The question was at which pressure the mean nearest-neighbour distance of NaLi2F3 (Immm) reaches 2.0318 Å, within 0.0030 Å. We answered it with SevenNet-l3i5 calculations in SevenNet. Runs were only possible at 0, 1.5, 3, 4.5 and 6 GPa.

Starting at 4.5 GPa, we obtained 2.0172 Å. Because pressure usually brings the atoms closer together and the last result was too low, the next setting followed directly: 1.5 GPa. Its run gave 2.0452 Å. A linear estimate from the last two runs gave about 2.9 GPa. At 3 GPa, the nearest available setting, the result was 2.0306 Å. This was within the tolerance, so the search ended after three runs.